# Finding the biaxial strain in the (001) plane that gives ScAlGa2N4 (P-42m) a set in-plane stress

We sought the biaxial strain in the (001) plane at which the in-plane stress of ScAlGa2N4 (P-42m) reached -1.025 GPa to within 0.200 GPa, using PET-OMAD-S calculations in UPET 0.3.1. The search was limited to the settings for which runs were possible, namely -1, -0.5, +0.5 and +1 %.

We started at -1 %, which gave -2.215 GPa.
Because more stretching needs more tensile stress, and the value so far was too low, we moved to -0.5 %. It gave -1.072 GPa.
This was within the tolerance, and the search ended after two runs.